# Selecting from crystals that contain phosphorus by transverse speed of sound

Goal: among 9 crystals that contain phosphorus, find one with a transverse speed of sound of 3.2 km/s within 0.1 km/s. Each candidate is calculated in turn with PET-MAD-S 1.6 using UPET 0.3.1. The table below lists the mean atomic mass of each candidate, which is already known.

\begin{tabular}{lr}
\hline
candidate & mean atomic mass (u) \\
\hline
GaIn2P3 (Imm2) & 65.4 \\
Al2GaSbP2 (P3m1) & 51.2 \\
B4SbAsP2 (Pmm2) & 37.7 \\
GaIn5SbP5 (Pmm2) & 76.7 \\
Nb2AsP (Imm2) & 72.9 \\
ZrHf2PC (R3m) & 98.2 \\
Al7As6P (R3m) & 47.8 \\
In2AsP (R3m) & 83.9 \\
AlB3AsP3 (P3m1) & 28.4 \\
\hline
\end{tabular}

For crystals that contain phosphorus, a higher mean atomic mass has mostly gone with a lower transverse speed of sound in earlier results. The choice is guided by that. The first candidate is B4SbAsP2, and its transverse speed of sound comes out as 5.2 km/s. Above target, so the search moves to a higher mean atomic mass: GaIn5SbP5 at 76.7 u gives 2.5 km/s. From the last two results, a straight line points to a mean atomic mass near 66.6 u. Running GaIn2P3, at 65.4 u, gives 2.8 km/s. Drawing a straight line through the last two points suggests a mean atomic mass of roughly 50.3 u, so Al2GaSbP2 (51.2 u) is next. It gives 3.2 km/s. That matches the target of 3.2 km/s, so this is the crystal the search was looking for. Total: four runs.